The target was a minimum direct gap of 3.43 eV, within 0.01 eV, for NaNbO3 (R3m), to be reached by choosing the biaxial strain in the (11-20) plane. The calculations were done with PBE in Quantum ESPRESSO. The settings open to the runs were limited to 0, +1.2, +2.4 and +3.6 %.

The first run, at +1.2 %, gave 3.35 eV. The value was below the target. With only one run the direction was unknown, so a second run followed at +3.6 %, giving 3.30 eV. Since the value had moved away from the target, the next setting was 0 %, in the other direction. It gave 3.43 eV. That value was close enough to 3.43 eV, and the search stopped there, having taken three runs.